Screening crystals that contain germanium for a chosen effective hole mass

This section searches 13 crystals that contain germanium for an effective hole mass of 1.22 mₑ, within 0.05 mₑ. Each candidate is calculated in turn with LDA in GPAW.

For each candidate, the minimum direct gap is already known from previous calculations. The table collects these values.

```
candidate              minimum direct gap (eV)
TiNiGe (half-Heusler)                    1.352
ZrTi2GeO8 (Cm)                           2.682
ZnGeN2 (R-3m)                            1.044
HfSiGeSnO8 (P-1)                         2.290
Mg2TiGeO6 (R3)                           3.360
TiGeSn2O8 (Cmm2)                         2.140
TiGeO4 (Cmmm)                            1.218
GeSiC2 (P-4m2)                           1.817
SiGe2SnO8 (Imm2)                         2.005
MgGeS3 (R-3)                             0.961
Ge3SnO8 (C2/m)                           1.471
GeSe2 (P3_221)                           1.002
Li2MoGeO6 (R-3)                          2.651
```

Among crystals that contain germanium, a larger minimum direct gap mostly goes with a larger effective hole mass. The search uses this to pick candidates.

HfSiGeSnO8 is calculated first. It gives 1.49 mₑ.

This result is too high. A crystal with a smaller minimum direct gap is therefore next. This is GeSiC2, with a minimum direct gap of 1.817 eV. It gives 0.42 mₑ.

The last two results define a straight line. It reaches the target at a minimum direct gap of about 2.171 eV. TiGeSn2O8 is nearest among those left, at 2.140 eV, and it gives 1.47 mₑ.

A straight line through the last two results puts the target at a minimum direct gap of about 2.063 eV. Among the remaining candidates, SiGe2SnO8 comes nearest, at 2.005 eV. It gives 1.28 mₑ.

The minimum direct gap of the wanted crystal is expected between 1.817 eV and 2.005 eV. This follows from the results so far and the rule used in the search. No untried candidate falls between these values. The search closes after four runs. The nearest result is that of SiGe2SnO8, at 1.28 mₑ.